For FeNi (P4/mmm), find the strain along [001] under uniaxial stress that gives a transverse strain of −0.61 %, within 0.08 %. Method PBE, program SIESTA. Settings other than -1.6, -0.8, +0.8 and +1.6 % cannot be run.

At −1.6 % the result is 1.01 %. The result so far is too high, and a crystal that is stretched in one direction usually shrinks across it. +0.8 % is therefore next and gives −0.31 %.

A straight line through the last two runs reaches the target near +1.35 %. The nearest available setting is +1.6 %, which gives −0.57 %. This lies within tolerance. No further runs are needed.

The runs described above are listed below in the order they were made.

```
strain (%)  transverse strain (%)
−1.6                         1.01
0.8                         −0.31
1.6                         −0.57
```